# Control of the minimum direct gap of SiGe (zinc blende) through the biaxial strain in the (001) plane

I searched for the biaxial strain in the (001) plane at which the calculated minimum direct gap of SiGe (zinc blende) equals 1.82 eV within 0.02 eV. All runs used PBE in Elk. All structures had first been relaxed using PBEsol. Only a fixed set of settings could be run, namely -1.6, -0.8, 0, +0.8 and +1.6 %.

My first calculation was made at 0 % and gave 1.68 eV. The result lay below the target, and with only one run the direction was unclear. A run at +0.8 % gave 1.51 eV.

A straight line through the last two runs reaches the target at about −0.66 %. The nearest available setting is −0.8 %, and it gave 1.74 eV. From a straight line through the previous two runs, I estimated about −1.36 %. The nearest setting available was −1.6 %, where the value came out as 1.81 eV. The result meets the target of 1.82 eV within the tolerance, which ended the search after four runs.